Which pressure gives BaS (rock salt) the wanted minimum direct gap

Runs with PBE in FLEUR MaX-R8.1 determine at which pressure the minimum direct gap of BaS (rock salt) equals 2.259 eV, within 0.010 eV. The crystal structures come from a prior relaxation with PBEsol. We can run calculations only at 0, 1.5, 3 and 6 GPa.

We start at 1.5 GPa and obtain 2.193 eV.

The value lies below the target. A single run gives no direction, so we try 6 GPa next and obtain 1.986 eV.

A linear estimate from the last two runs puts the target near 0.1 GPa. We run at 0 GPa, the closest available setting, and obtain 2.265 eV.

This value falls within the tolerance, and the search concludes.